### Search over pressure for a prescribed minimum direct gap of GeSnO3 (Amm2)

This section describes a search for the pressure at which the calculated minimum direct gap of GeSnO3 (Amm2) equals 4.3 eV within 0.1 eV. All runs used HSEsol as implemented in VASP 6.6.1. The structures employed here were taken from earlier relaxations performed with PBE. Runs are available at 0, 2.5, 5 and 7.5 GPa and at no other settings.

We began at 0 GPa, which yields 3.7 eV.

An undershoot at the very first run, which used the outermost setting, leaves a single direction open. Moving one step in that direction, to 2.5 GPa, gives 4.0 eV.

A straight line through the last two runs reaches the target at about 5.0 GPa. The nearest available setting is 5 GPa, which gives 4.3 eV.

This meets the target within the tolerance, and the search is therefore complete.